The task: find among 15 crystals that contain hafnium one whose band gap is 3.0 eV, within 0.1 eV. I worked through the candidates one at a time with r2SCAN in VASP 6.6.1. The structures themselves come from an earlier relaxation with PBEsol.

Each candidate's mean atomic mass was available before the search:

| candidate | structure | mean atomic mass (u) |
|---|---|---|
| HfW3Si4 | Pmm2 | 105 |
| ZrHf2TiO8 | P-4m2 | 52 |
| Hf2SiPbO8 | P3m1 | 60 |
| KLaHf2O6 | Pmm2 | 63 |
| La4HfTi3O14 | R-3m | 50 |
| HfCoNiSi2 | C2 | 70 |
| Hf3NbN4 | Cmmm | 86 |
| K2HfSb2S6 | P-3 | 63 |
| Hf2CrN3 | C2/c | 75 |
| HfSi2SnO8 | Pm | 40 |
| HfTiW2O10 | Pmm2 | 54 |
| HfTiTa2O8 | I4/mmm | 60 |
| HfSi4GeN8 | I-4 | 34 |
| ZrHfSe4 | Cmmm | 98 |
| HfRuSn2O6 | Fm-3m | 61 |

Among crystals that contain hafnium, earlier results suggest that a higher mean atomic mass mostly goes with a smaller band gap. That gave me a way to choose.

1. First up is HfCoNiSi2, with a band gap of 0.0 eV.
2. That is too low, so next comes a crystal with a lower mean atomic mass: HfSi4GeN8, with 34 u. It gives 2.9 eV.

That value is what I was looking for, so the search ends with this crystal.